Finding the biaxial strain in the (0001) plane at which CuAgCl2 (P3m1) reaches a target maximum zone-centre phonon frequency without LO shift

We want a maximum zone-centre phonon frequency without LO shift of 240.05 cm⁻¹ for CuAgCl2 (P3m1), within 1.00 cm⁻¹. The setting to change is the biaxial strain in the (0001) plane. All runs are PBE calculations in VASP 6.6.1. We can only run the calculation at -2.4, -1.2, 0, +1.2 and +2.4 %. No other settings are available.

Our first calculation is at -1.2 %. It yields 243.60 cm⁻¹. The result is too high, and one run cannot tell us which way to move. At -2.4 % we get 249.14 cm⁻¹. The linear estimate from the last two runs is about -0.4 %. The closest setting we can use is 0 %. There the result is 237.49 cm⁻¹. There is no setting between -1.2 % and 0 %. The target, 240.05 cm⁻¹, falls between their results, but neither is close enough. The best we can do is 0 %, which gives 237.49 cm⁻¹. If the value changed linearly between the two, it would reach the target at about -0.5 %.